Finding the pressure that gives Sb2Te3 (R-3m) a chosen lattice parameter a

At what pressure does the lattice parameter a of Sb2Te3 (R-3m) reach 4.1976 Å, within 0.0100 Å? We answer this with calculations using PBE+D3(BJ) in VASP 6.6.1. Only the following settings are available for runs: 0, 2, 4, 6 and 8 GPa.

At 0 GPa, the starting point, the result is 4.2742 Å. The value so far is too high. Since pressure usually shortens the lattice parameters, the next setting should be 4 GPa. The run at 4 GPa gives 4.1714 Å. The target lies between the results at 0 GPa and 4 GPa, so we try 2 GPa, which lies between them. It gives 4.2203 Å. Between 2 GPa and 4 GPa, which are adjacent settings, the result crosses the target of 4.1976 Å. Neither of them is within the tolerance, however. Of the two, 2 GPa comes closest with 4.2203 Å. Drawing a straight line between the two results, we would expect the target at about 2.9 GPa.